Among 10 crystals of space group C2/m, one with a density of 13.96 g/cm³, within 0.30 g/cm³, is wanted. Calculations with PBEsol in the unnamed code treat one candidate at a time. The table below lists the mean atomic masses of the candidates, which are already known.

| candidate | mean atomic mass (u) |
|---|---|
| SrZrC4 | 37.8 |
| ZrW3N4 | 87.3 |
| Ta8Nb2Ge5 | 133.1 |
| SrScC4 | 30.1 |
| Ti2SiGe | 49.1 |
| Na2CeYSe4 | 73.9 |
| HfMoO5 | 50.6 |
| W2MoSi6 | 70.2 |
| Co4Ru | 67.4 |
| MgNb2O6 | 34.0 |

Earlier results for crystals of space group C2/m show that those with a higher mean atomic mass mostly have a higher density. This trend guides the choice of the next candidate. For Co4Ru, the first candidate, the calculation yields 10.24 g/cm³. Since the value is too low, the next candidate should have a higher mean atomic mass. For ZrW3N4 (87.3 u), the result is 13.78 g/cm³. This meets the target of 13.96 g/cm³ within the tolerance. The crystal sought has been found after two runs.